Among 11 crystals of three elements, the one with a density of 7.00 g/cm³, within 0.10 g/cm³, was sought by calculating one candidate after another with PET-OMat-S in UPET. The following table gives the known mean atomic mass of each candidate.

```
candidate	structure	mean atomic mass (u)
GePb3C2	P3m1	120
Al3Ga2Ni5	P4/mmm	51
FeCo6Ni7	P4/mmm	59
LuNiSb	half-Heusler	118
ZnSnN2	Pca2_1	53
GaAuSi	half-Heusler	98
Mn2Fe2Co	I4mm	56
ZnSnN2	R3m	53
NiCu2Rh	Pmm2	72
ZrHfO4	Cm	56
Ti2NbN3	P-3m1	38
```

Earlier results for crystals of three elements show that those with a higher mean atomic mass mostly have a higher density, and this guided the choice of candidates.

The search begins with LuNiSb, which gives a density of 9.64 g/cm³. The value is too high, which points to a crystal with a lower mean atomic mass, and FeCo6Ni7, whose mean atomic mass is 59 u, yields 8.80 g/cm³. Being too high, the result leads to Ti2NbN3, a candidate with a lower mean atomic mass of 38 u. Its calculation gives 6.33 g/cm³. A straight line through the last two results puts the target at a mean atomic mass of about 44 u. Of the candidates left, Al3Ga2Ni5 comes nearest, at 51 u, and it gives 7.03 g/cm³. This is the crystal that was sought, and the search ends here.